The target was a transverse strain of 0.061 % for Sr2TiBr2N2 (I4/mmm), within 0.010 %, reached by varying the strain along [001] under uniaxial stress. The calculations used PET-OMAD-S in UPET. Runs were possible only at -1.6, -0.8, +0.8 and +1.6 %.

The search started at +0.8 %, which gave −0.043 %. The value so far was too low. Since a crystal that is stretched in one direction usually shrinks across it, the next run used −1.6 %, which gave 0.093 %. The last two results, joined by a straight line, pointed to about −1.04 %. The nearest setting was −0.8 %, which gave 0.041 %. No available setting satisfied the tolerance. The two neighbouring runs, −1.6 % and −0.8 %, enclosed 0.061 % between them. The nearer result belonged to −0.8 % (0.041 %), and linear interpolation indicated about −1.11 %.

Below is the full sequence of runs, given in the order they were performed.

```json
[
  {"strain (%)": 0.8, "transverse strain (%)": -0.043},
  {"strain (%)": -1.6, "transverse strain (%)": 0.093},
  {"strain (%)": -0.8, "transverse strain (%)": 0.041}
]
```